# Search among films that contain aluminium for a prescribed work function

The search covers 11 films that contain aluminium, with the aim of finding a work function of 4.25 eV (tolerance 0.05 eV). Candidates were calculated one after another with PBEsol in VASP 6.6.1.

Earlier calculations give the following values of the mean nearest-neighbour distance for the candidates.

```
candidate          crystal structure                    film  mean nearest-neighbour distance (Å)
AlCo(110)                  CsCl type                  10.0 Å                                2.415
AlInPt2(110)                       –  9 Å, In at the surface                                2.583
Al5Cd2(100)                   I4/mmm                   7.4 Å                                2.807
MnAl2FeSn2(001)                P-4m2                  17.9 Å                                2.555
Al3B2N5(001)                       –  10 Å, B at the surface                                1.784
Al2Ru(110)                    I4/mmm                   8.8 Å                                2.544
AlCo2Ru(110)                       –  8 Å, Ru at the surface                                2.445
Al4GaSb2P3(11-20)                R3m                   6.1 Å                                2.440
TiAlW(001)                      Fmm2                  20.9 Å                                2.660
LiAl(110)                      Fd-3m                  11.2 Å                                2.709
TiNbAl2Ru(110)                  I4mm                   8.7 Å                                2.585
```

Among films that contain aluminium, a larger mean nearest-neighbour distance has mostly gone with a smaller work function in earlier results, and the selection was made accordingly. Starting with Al4GaSb2P3(11-20), the work function comes out as 5.09 eV. To lower the result, a candidate with a larger mean nearest-neighbour distance was selected: TiAlW(001), with 2.660 Å. It gives 4.53 eV. Connecting the last two results by a straight line gives a mean nearest-neighbour distance of about 2.770 Å for the target. The next candidate, Al5Cd2(100) (2.807 Å), gives 4.04 eV. Linear estimate: a mean nearest-neighbour distance of about 2.744 Å. Nearest remaining candidate: LiAl(110), with 2.709 Å. Result: 4.08 eV. The search was stopped after four runs. According to the results so far and the rule used to select candidates, the sought crystal should have a mean nearest-neighbour distance in the range 2.660 Å to 2.709 Å. No untried candidate lies in this range, and the closest value obtained was 4.08 eV, for LiAl(110).